For NaCu4S4 (P-3m1), the share of S replaced by O is varied until the lattice parameter a comes to 3.2185 Å, within 0.0300 Å. The calculations use PBE in VASP. The available settings are 0, 25, 50, 75 and 100 %, and runs at any other setting are not possible.

At 50 %, the result is 3.6434 Å. Too high. To find the direction, a second run follows at 0 %, giving 3.8344 Å. Wrong direction. The next run, at 75 %, lies on the opposite side and yields 3.4717 Å. Not yet far enough. The search continues to 100 %, where the result is 3.2312 Å. That meets the target of 3.2185 Å. Search complete.